We look for the biaxial strain in the (0001) plane that brings the Fermi velocity of MnTe (NiAs type) to 2.480 ×10⁵ m/s (tolerance 0.006 ×10⁵ m/s), calculating with LDA in GPAW. Runs are restricted to -1.2, 0, +1.2 and +2.4 %, and no other settings can be requested.

The search begins at 0 %, with a result of 2.441 ×10⁵ m/s. This falls short of the target. A run at +2.4 % is needed to see which way to go, and it yields 2.529 ×10⁵ m/s. A straight line through the last two runs reaches the target at about +1.1 %. The nearest available setting is +1.2 %, which gives 2.483 ×10⁵ m/s. This meets the target of 2.480 ×10⁵ m/s within tolerance, and the search ends after three runs in total.